**Adjustment of biaxial strain in the (0001) plane to reach the required volume per atom of CsTmS2 (R-3m)**

Calculations with PBEsol in VASP were run to find the biaxial strain in the (0001) plane that brought the volume per atom of CsTmS2 (R-3m) to 27.979 Å³ within 0.060 Å³. Only the settings -1, 0, +1 and +2 % were available for runs.

The search started at 0 %, which gave 27.590 Å³.

Because stretching a crystal usually gives it more volume, and because the value so far was too low, the search continued with +1 %. This run gave 27.969 Å³. The tolerance was met, and the search ended here.